The task is to determine the biaxial strain in its plane at which the mean nearest-neighbour distance of TiSe2 (single layer) reaches 2.467 Å, within 0.002 Å. This is addressed by calculations with GFN1-xTB in tblite 0.8.0. Calculations are available only at the following settings: -2, -1, 0, +1 and +2 %.

At 0 %, the initial run gives 2.475 Å. The value so far is too high. Since stretching a crystal usually moves its atoms apart, the next run uses -1 %, which gives 2.466 Å. This meets the tolerance, and the search is complete after two runs.